This section searches 11 crystals of 5 elements for one with a bulk modulus of 70.9 GPa, within 6.0 GPa, calculating one candidate at a time with PBEsol in VASP. Listed below is the mean nearest-neighbour distance for each candidate, as found in earlier calculations.

\begin{tabular}{lr}
\hline
candidate & mean nearest-neighbour distance (Å) \\
\hline
AlGaIn2As2P2 (Pm) & 2.4437 \\
Al2GaInSb2As2 (Fmm2) & 2.5457 \\
Ba2Ca2BiSbS (I4mm) & 2.9871 \\
Lu2TaNbSi4O16 (P-4m2) & 1.7138 \\
In2CdSnAsP3 (Cm) & 2.5424 \\
Be2SiSnSbAs3 (P1) & 2.3295 \\
Rb2LuYMg8Sb8 (C2/m) & 2.9071 \\
BaTaAlPbO6 (F-43m) & 2.1227 \\
Ba3Al3SiGe2H3 (R3) & 2.1451 \\
Mg3CdTe2SeS (Pmm2) & 2.5833 \\
Mg2Ge2SbAs2P (C2) & 2.4461 \\
\hline
\end{tabular}

Earlier results for crystals of 5 elements show that those with a larger mean nearest-neighbour distance mostly have a lower bulk modulus. This guides the choice of candidates.

1. First comes In2CdSnAsP3, whose bulk modulus comes out as 62.9 GPa.
2. For Mg2Ge2SbAs2P, chosen for its smaller mean nearest-neighbour distance of 2.4461 Å after a result that was too low, the calculation gives 55.6 GPa.
3. Contrary to the rule of thumb, the result for Mg2Ge2SbAs2P is further from the target. The mean nearest-neighbour distance alone does not settle the matter, and the search proceeds. The next candidate, Be2SiSnSbAs3, has a smaller mean nearest-neighbour distance (2.3295 Å), as the last result was too low. It gives 68.5 GPa.

The target of 70.9 GPa is met within the tolerance by this crystal, and no further candidates are needed.